The task was to find the pressure at which the density of K2ScTlBr6 (Fm-3m) reached 3.938 g/cm³, within 0.050 g/cm³. This was answered with calculations using PBEsol in GPAW. The available settings were 0, 2, 4 and 8 GPa, and no runs were made at other values.

The first run, at 0 GPa, gave 3.636 g/cm³.

The result was too low, and it is known that pressure raises the density. The search therefore moved to 4 GPa, which gave 4.204 g/cm³.

From the last two runs, a linear estimate placed the target near 2.1 GPa. We used the closest available setting, 2 GPa, and obtained 3.959 g/cm³.

At 2 GPa, the value of 3.959 g/cm³ met the target of 3.938 g/cm³. In total, three runs were needed.